The aim is to find which of 15 crystals that contain ruthenium has a density of 8.2 g/cm³, within 0.3 g/cm³. The density is calculated for one candidate at a time with PBE in VASP 6.6.1.

The mean atomic mass of each candidate is already known and is listed below.

| candidate | mean atomic mass (u) |
|---|---|
| CaRu2O4 (P2/m) | 44 |
| Ti2Al3Ru (P6/mmm) | 46 |
| Ta2Ru (antifluorite) | 154 |
| IrRu3Si (Pm-3m) | 105 |
| Ru3B (Pm-3n) | 79 |
| RuAs2 (Pnnm) | 84 |
| Ni2Ru (antifluorite) | 73 |
| Ru2Se (P6/mmm) | 94 |
| Ru4B (Pm-3m) | 83 |
| NaRuS3 (cubic perovskite) | 44 |
| RuC5 (P6/mmm) | 27 |
| IrRu4 (I4/m) | 119 |
| Al4GaRu2 (P-6m2) | 54 |
| Al2RuCN2 (I4/mmm) | 33 |
| AlRu (NiAs type) | 64 |

For crystals that contain ruthenium, earlier results indicate that the density is mostly higher when the mean atomic mass is higher. This rule guided the next choice.

1. The first calculation is for NaRuS3 and gives 3.6 g/cm³.
2. The result is too low, so a crystal with a higher mean atomic mass is chosen next: Ru2Se, with 94 u. It gives 9.9 g/cm³.
3. The result is too high, so a crystal with a lower mean atomic mass is chosen next: Ni2Ru, with 73 u. It gives 8.3 g/cm³.

With this result the search is complete: this crystal is the one required.